We searched for the biaxial strain in the (0001) plane that brings the band gap of GaInCu2O4 (P-3m1) to 0.366 eV within 0.003 eV, using PBE in the unnamed code. We can run at -2.4, -1.2, 0, +1.2 and +2.4 % and at no other setting.

Starting at +2.4 %, we obtain 0.257 eV. With the first run at an extreme setting and its value too low, the search can only continue to one side. +1.2 % gives 0.300 eV. A straight line through the last two runs reaches the target near -0.6 %. The nearest available setting, -1.2 %, gives 0.360 eV. Still short of the target after the last step, we go further to -2.4 %, which yields 0.375 eV. Between the neighbouring settings -2.4 % and -1.2 % the result passes 0.366 eV, but neither lies within tolerance. The best available is -1.2 %, giving 0.360 eV. A linear estimate places the target at about -1.7 %.

In order of execution, the runs were as follows.

| strain (%) | band gap (eV) |
|---|---|
| 2.4 | 0.257 |
| 1.2 | 0.300 |
| -1.2 | 0.360 |
| -2.4 | 0.375 |